At which strain along [111] under uniaxial stress does SrTiO3 (cubic perovskite) reach a volume per atom of 11.88 Å³, within 0.01 Å³? This is answered with PBEsol calculations in VASP. Only the settings -1.6, -0.8, 0, +0.8 and +1.6 % are available for calculation.

The first run, at 0 %, gives 11.83 Å³. The search has so far given a value that is too low. We used the fact that stretching a crystal usually gives it more volume to choose the next setting. That setting is +1.6 %. The result is 11.92 Å³.

Drawing a straight line through the last two runs gives about +0.89 %. At +0.8 %, the nearest available setting, the result is 11.87 Å³. With 11.87 Å³, the run at +0.8 % meets the target of 11.88 Å³. The search used three runs.